# Target volume per atom of Al2Ga2Se3S (P3m1) via control of pressure

Target: volume per atom of Al2Ga2Se3S (P3m1) equal to 22.214 Å³, tolerance 0.100 Å³. Variable: pressure. Method: r2SCAN+D3(BJ). Program: GPAW. Runs are available only at the following settings: 0, 1, 2, 3 and 4 GPa.

At 0 GPa, the calculated value is 23.898 Å³. Because pressure lowers the volume per atom, and the value obtained so far is too high, the search moves to 2 GPa. This run gives 22.651 Å³. Assuming a linear dependence between the last two runs gives 2.7 GPa. The closest setting available, 3 GPa, yields 22.201 Å³. The tolerance is met. No further runs are made.